Problem: which of 13 crystals of space group C2/m has a formation energy of -0.4032 eV/atom, within 0.0700 eV/atom? The formation energy is calculated for one candidate at a time with r2SCAN in the unnamed code.

The candidates, with their known mean atomic mass, are:

| candidate | mean atomic mass (u) |
|---|---|
| TaMo3N4 | 65.60 |
| GeSnO4 | 42.56 |
| InCu7O4 | 51.97 |
| LuCN | 67.00 |
| Zn2SeS | 60.45 |
| Al2NiCu3O6 | 33.27 |
| Ga2InAg3S6 | 64.19 |
| In3Sn | 115.79 |
| In2NiPd | 98.69 |
| Ta2Nb3P5 | 79.55 |
| HfZn3AlGa2 | 77.29 |
| ZrHfN2 | 74.43 |
| Sc2GaIn2N5 | 45.93 |

Among crystals of space group C2/m, earlier results show that the formation energy is mostly higher where the mean atomic mass is higher. This rule guides the search.

The first candidate is ZrHfN2, whose formation energy comes out as -1.9189 eV/atom. Too low, then. Next is In3Sn, whose mean atomic mass of 115.79 u is higher, and it yields 0.0553 eV/atom. Next, a linear estimate gives a mean atomic mass of about 106.18 u, and In2NiPd, with 98.69 u, is the closest candidate left. It gives -0.3706 eV/atom. That result matches the target of -0.4032 eV/atom, and the search stops after three runs.